### Searching among crystals of space group R3m for a given density

Among 11 crystals of space group R3m, we look for one whose density comes to 6.952 g/cm³, allowing 0.300 g/cm³. The density is obtained with PBE in the unnamed plane-wave code, candidate by candidate. Each candidate's mean atomic mass is known beforehand and appears in the table below.

```
candidate  mean atomic mass (u)
Na2B                      18.93
B3C2                      11.29
Nb2Br                     88.57
Ta2SiO3                   73.00
TaH5                      31.00
Na2Ru                     49.02
Si3C                      24.07
WF                       101.42
SiB2                      16.57
CdSe                      95.69
LaTe4                    129.86
```

Earlier results for crystals of space group R3m show that those with a higher mean atomic mass mostly have a higher density. This trend guides the choice of candidates.

A first calculation, for Ta2SiO3, yields a density of 8.993 g/cm³. This is too high, so a crystal with a lower mean atomic mass comes next: TaH5, with 31.00 u. It gives 6.859 g/cm³. With this result inside the tolerance, the search among the crystals stops here.